## Selecting one of the crystals of three elements by mean nearest-neighbour distance

This section records a search among 10 crystals of three elements for one with a mean nearest-neighbour distance of 2.601 Å, within 0.040 Å. Each candidate was calculated in turn with LDA in SIESTA.

I already had the mean atomic mass for each candidate, as given below.

```
candidate         structure  mean atomic mass (u)
SrGeS3     cubic perovskite                 51.29
InAu2Pd              P4/mmm                153.79
Ni6MoSn                Pmm2                 70.85
TaCrAl10               P312                 41.90
Si3Ge3N8               R-3m                 29.59
NbCo2Rh              P4/mmm                 78.42
NbVO4                 I-4m2                 34.64
Zr2InN             P6_3/mmc                 77.82
FeBi2Se4               R-3m                112.81
Pb4Te3Se              Pm-3m                161.32
```

Among crystals of three elements, earlier results show that those with a higher mean atomic mass mostly have a larger mean nearest-neighbour distance. I used this to guide the choice. For the first candidate, FeBi2Se4, the mean nearest-neighbour distance is 2.751 Å. That is too high, so I turned next to a crystal with a lower mean atomic mass: NbCo2Rh, whose mean atomic mass is 78.42 u. It gives 2.577 Å. This is the crystal sought, with a value that matches 2.601 Å within the tolerance.